The question is which of 9 crystals of space group P4/mmm has an effective electron mass of 0.50 mₑ, to within 0.01 mₑ. Candidates are calculated one after the other with PW91 in VASP 6.6.1. All calculations start from structures that had been relaxed with PBE. Earlier calculations give the minimum direct gap of each candidate. The values are listed below.

```
candidate,minimum direct gap (eV)
SrCaSn2O6,2.12
NaCa2Ta3O10,2.58
BaCaSn2O6,1.67
LuYGa2O6,3.01
CaSn2PbO6,2.16
Ba2ZrTiO6,2.27
SrCaZr2O6,3.63
NaCa2Nb3O10,1.91
LuYSc2O6,2.50
```

Among crystals of space group P4/mmm, the minimum direct gap and the effective electron mass mostly rise together, according to earlier results. The search uses this relation.

The search starts with SrCaZr2O6, which gives 0.52 mₑ.

Since the result is too high, a candidate with a smaller minimum direct gap is chosen. LuYGa2O6 has a minimum direct gap of 3.01 eV and gives 0.50 mₑ.

This crystal is therefore the one sought, and the search ends.